**Screening crystals of space group C2/m for a target density**

Among 10 crystals of space group C2/m, the search is for one with a density of 19.0 g/cm³ within 0.3 g/cm³, using r2SCAN calculations in the unnamed plane-wave code, one candidate at a time.

Known in advance, the mean atomic mass of the candidates is shown below.

\begin{tabular}{lr}
\hline
candidate & mean atomic mass (u) \\
\hline
YSc8AlGa2N12 & 32.6 \\
Zr2N2O & 45.3 \\
HfTi5W2C8 & 55.1 \\
SrCaCd4Sb4 & 106.4 \\
Sc6C5N & 28.6 \\
Pb7Se2S5 & 126.3 \\
TlAu7O4 & 137.3 \\
Sr4MnCuO6 & 47.1 \\
YNbO4 & 41.0 \\
TaW6 & 183.4 \\
\hline
\end{tabular}

Among crystals of space group C2/m, a higher mean atomic mass has mostly gone with a higher density in earlier results. The choice of candidates follows this trend.

For Pb7Se2S5, the first candidate, the density comes out as 7.6 g/cm³.

The value lies below the target, so the search turns to a higher mean atomic mass and takes TaW6, at 183.4 u. This gives 18.9 g/cm³.

This crystal is the one the search was looking for, found after two runs.